Finding the biaxial strain in the (0001) plane at which CuScO2 (P6_3/mmc) reaches a given strain normal to the plane

We wish to determine the biaxial strain in the (0001) plane for which CuScO2 (P6_3/mmc) has a strain normal to the plane of -0.40 %, allowing a tolerance of 0.08 %. Each trial is a calculation with PET-OMat-S, carried out in UPET 0.3.1. The search is restricted to the settings at which runs can be performed, namely -1.6, -0.8, +0.8 and +1.6 %.

The first run, at +1.6 %, gives -0.81 %. Because a crystal that is stretched in a plane usually gets thinner across it, a result that is too low tells us on which side of the current setting to look. The next run uses +0.8 % and yields -0.41 %. The result therefore meets the target within the tolerance. In total, two runs were needed.